The aim is to find the biaxial strain in the (001) plane at which the strain normal to the plane of Si5GeN8 (I-4) reaches -1.66 %, to within 0.30 %. The strain normal to the plane is calculated with SevenNet-l3i5 in SevenNet. Calculations are available only at the following settings: -3, -1.5, +1.5 and +3 %.

The search begins at +3 %, which gives -3.02 %.

It is known that a crystal that is stretched in a plane usually gets thinner across it. With the current value too low, the next run therefore uses +1.5 % and returns -1.53 %.

The result agrees with the target of -1.66 % within the tolerance, so the search stops here.

An interpolation between the runs places exactly -1.66 % at about +1.63 %.